Searching crystals of four elements for a crystal with a wanted minimum optical phonon frequency

Using UPET 0.3.1 with PET-OMat-S, we calculate the minimum optical phonon frequency of 14 crystals of four elements, one at a time, until one reaches 72 cm⁻¹ within 3 cm⁻¹. Earlier calculations give the bulk modulus of each candidate, listed below.

| candidate | bulk modulus (GPa) |
|---|---|
| Li4InAgGe2 (R-3m) | 42.57 |
| ErYCdHg (F-43m) | 59.39 |
| Mn6AlCuC2 (P4/mmm) | 130.58 |
| LaMgAlAu (F-43m) | 60.49 |
| ScInC3N6 (Cm) | 58.11 |
| Ti2TaNbSi8 (Pmm2) | 143.11 |
| Li2NbSbO6 (R-3) | 140.19 |
| TiVMnNi (P4mm) | 179.39 |
| Ti4GeSn2C (Pm) | 7.96 |
| ZrHf2C2N (P3m1) | 236.44 |
| Hf2TiCN2 (Imm2) | 245.33 |
| Al3GaSb2As2 (P-4m2) | 55.75 |
| MnCoNiPt (Pmm2) | 128.41 |
| MgNiPd2O4 (C2/m) | 126.03 |

Since earlier results for crystals of four elements mostly pair a higher bulk modulus with a higher minimum optical phonon frequency, we choose candidates accordingly.

Starting with Ti4GeSn2C, we obtain a minimum optical phonon frequency of 26 cm⁻¹.

The result is below the target. Next is MgNiPd2O4, with a higher bulk modulus of 126.03 GPa, giving 103 cm⁻¹.

Fitting a straight line to the last two results gives a bulk modulus near 78.50 GPa. Running LaMgAlAu, at 60.49 GPa, yields 71 cm⁻¹.

That matches the target of 72 cm⁻¹, so this is the crystal sought.